The question here is which of 10 crystals of space group P2/m has a maximum atomic spin moment of 1.348 μB, within 0.100 μB. We calculate the maximum atomic spin moment for one candidate at a time, using r2SCAN in VASP.

The table below gives the volume per atom for each candidate, taken from earlier calculations.

| candidate | volume per atom (Å³) |
|---|---|
| MnGaSe2I | 27.306 |
| TiV3O8 | 9.967 |
| CoNiPdPt | 13.284 |
| HfTi2VS8 | 19.352 |
| TiAl8CoNi4 | 13.594 |
| VCuCl2F | 17.997 |
| CrNiPdPt | 13.927 |
| Co4NiCu2Ir | 11.612 |
| MnGaTe2I | 31.642 |
| MnGaS2I | 24.912 |

Earlier results suggest a useful rule for crystals of space group P2/m: those with a larger volume per atom mostly have a larger maximum atomic spin moment. The search followed this rule.

For CoNiPdPt, the first candidate, the calculated maximum atomic spin moment is 2.149 μB. To bring the value down, we take TiV3O8, which has a smaller volume per atom (9.967 Å³). This gives 1.307 μB. This crystal is the one the search was after. Finding it took two runs in total.